**Target work function: candidates from sheets that contain tungsten**

This search goes through 10 sheets that contain tungsten one at a time, calculating the work function with PBE in CP2K, until one reaches 4.96 eV within 0.02 eV. From earlier work, the mean nearest-neighbour distance of each candidate is as follows.

```
candidate,mean nearest-neighbour distance (Å)
NbWTe3S,2.62
WSnS4,2.45
NbW3Se8,2.56
VWSe2S2,2.42
WSnSe4,2.59
Nb3WSe4S4,2.49
TaWSe4,2.57
NbWSe3S,2.51
TaWSe2S2,2.48
WMoS4,2.41
```

Among sheets that contain tungsten, a larger mean nearest-neighbour distance has mostly gone with a smaller work function in earlier results. The search uses this as a guide.

The first candidate is VWSe2S2, and its work function comes out as 5.50 eV.

Since that is too high, NbW3Se8 is run next for its larger mean nearest-neighbour distance (2.56 Å). It gives 5.28 eV.

That is too high, so a crystal with a larger mean nearest-neighbour distance is next: NbWTe3S, whose mean nearest-neighbour distance is 2.62 Å. It gives 4.95 eV.

That matches the target of 4.96 eV. Search closed after three runs.